### Shear strain between [100] and [001] required for a target minimum direct gap in ZnGeP2 (I-42d)

For ZnGeP2 (I-42d), the shear strain between [100] and [001] is sought at which the minimum direct gap equals 2.07 eV to within 0.01 eV. The runs are done with HSE06 in VASP 6.6.1. All calculations use crystal structures relaxed previously with r2SCAN. Runs are available only at 0, +1.12, +2.25 and +3.38 %.

At +3.38 %, the first result is 1.95 eV. With the extreme setting, the first result was too low. The search therefore continued on the one remaining side with +2.25 %, which gave 2.00 eV. A linear estimate points to roughly +0.7 %, so the next run is at the nearest setting, +1.12 %. It gives 2.04 eV. A linear estimate from the last two results puts the target near +0.3 %. The closest setting is 0 %, which gives 2.07 eV. This meets the target of 2.07 eV within the tolerance, and the search stops after four runs.